### Finding a crystal with a given density among crystals that contain sulfur

Here is the question. Which of these 14 crystals that contain sulfur has a density of 5.1 g/cm³, within 0.1 g/cm³? We calculate the density one candidate at a time, with PET-OMAD-S in UPET 0.3.1.

The mean atomic mass is available for all candidates. Here are the values:

```
candidate           mean atomic mass (u)
CsInS2 (R-3m)                      77.96
BiTeS (C2/m)                      122.88
MgCd3Se2S2 (P3m1)                  72.95
ZrS2 (Pca2_1)                      51.78
ZnCdSeS (P3m1)                     72.21
KCu4S3 (P4/mmm)                    48.68
ScTlS2 (P6_3/mmc)                  78.36
TiMoSeS (P3m1)                     63.71
In2GeTe2S2 (I-4m2)                 88.80
Pb4Se3S (Pm-3m)                   137.22
MgZn2S3 (Pmn2_1)                   41.87
NaLaS2 (R-3m)                      56.51
ZnHg3Se2S2 (Pmm2)                 111.15
Cd6TeSe3S2 (C2)                    91.92
```

Earlier results give us a hint for crystals that contain sulfur. Those with a higher mean atomic mass mostly have a higher density as well. We let this guide the choice.

First up is BiTeS, which gives 6.9 g/cm³.

Above target. We go to In2GeTe2S2, with its lower mean atomic mass of 88.80 u, and get 5.7 g/cm³.

Use the last two results for a linear estimate. It gives a mean atomic mass near 71.76 u. The best match left is ZnCdSeS, at 72.21 u, which gives 5.1 g/cm³.

This meets 5.1 g/cm³ within the tolerance. So the search has found its crystal.